Finding the pressure that gives Si6Sn5 (C2/c) a chosen change in volume per atom

For Si6Sn5 (C2/c), we search for the pressure that brings the change in volume per atom to -4.990 %, accepting any result within 0.600 %. All runs use PET-OMat-S in UPET. Runs are available at 2, 4, 6 and 8 GPa and at no other settings.

We begin at 2 GPa and obtain -3.341 %. With the first run at a limit of the range and its value too high, the remaining choices all lie on one side. The run at 6 GPa yields -8.458 %. A straight line through the last two runs reaches the target at about 3.3 GPa. The nearest available setting is 4 GPa, which gives -6.098 %. Since 2 GPa and 4 GPa are neighbours among the available settings and the target of -4.990 % lies between their results, there is nothing further to try. Neither result is within the tolerance. The nearer one belongs to 4 GPa, at -6.098 %. Interpolating linearly between them, the target would be met at roughly 3.2 GPa.